# Tuning the density of Sc2GaInO6 (P-3m1) by biaxial strain in the (0001) plane

To pin down the biaxial strain in the (0001) plane at which Sc2GaInO6 (P-3m1) had a density of 5.10 g/cm³, within 0.01 g/cm³, a series of PBEsol runs was made in VASP. Only a fixed set of settings was available for the simulations: -1.6, -0.8, 0, +0.8 and +1.6 %.

A first calculation at 0 % yielded 5.05 g/cm³.

With the current value too low, the search drew on a basic fact: stretching a crystal usually lowers its density. Following it, the next run was made at −0.8 % and gave 5.10 g/cm³.

This matched 5.10 g/cm³ closely enough, and the search was complete.